# Dependence of the strain normal to the plane of SrSnO3 (I4/mcm) on biaxial strain in the (001) plane

Aim: to find the biaxial strain in the (001) plane at which the strain normal to the plane of SrSnO3 (I4/mcm) reaches −1.106 %, within 0.200 %. Method: SevenNet-0 calculations in SevenNet. No setting other than -3, -1.5, +1.5 and +3 % can be used in the runs.

An initial run at −3 % returns 2.250 %. At this stage the result is too high, and a crystal that is stretched in a plane usually gets thinner across it. Setting −1.5 % is therefore run next. It gives 1.064 %. Drawing a straight line through the two latest results puts the target near +1.2 %, so the next run is at +1.5 %. It gives −0.978 %. This meets the target of −1.106 % within the tolerance, and the search stops here.